### Biaxial strain in the (001) plane required for a target volume per atom of Th3Al2 (P4/mbm)

Target: a volume per atom of 28.4 Å³ for Th3Al2 (P4/mbm), within 0.1 Å³, set by biaxial strain in the (001) plane. Runs use r2SCAN in the unnamed code. The accessible settings are limited to -1.5, 0, +1.5 and +3 %.

At 0 %, the first result is 27.6 Å³. Because stretching a crystal usually gives it more volume, a value that is too low calls for a move to +1.5 %. That setting gives 27.9 Å³. By a straight line through the last two results, the target lies at about +4.0 %. Run at the nearest setting, +3 %: 28.4 Å³. The target 28.4 Å³ is met within the tolerance, which ends the search after three runs.